This section follows a search for the biaxial strain in the (111) plane that brings the mean nearest-neighbour distance of KNbH3 (cubic perovskite) to 2.1467 Å, with a tolerance of 0.0020 Å, based on PBE runs in SIESTA. Runs are available at -2, -1, 0, +1 and +2 % and at no other settings, which means the setting in question can only be one of these.

Starting at 0 %, the calculation gives 2.1603 Å. It is known that stretching a crystal usually moves its atoms apart. With the current value too high, this pointed the search toward -2 %, and the run there gave 2.1338 Å. From a straight line through the last two runs, the target should be reached at about -1.0 %. The next run is therefore made at -1 %, the nearest setting available, and gives 2.1470 Å. Since the value is within the tolerance, the search ends at this run, having used three runs in total.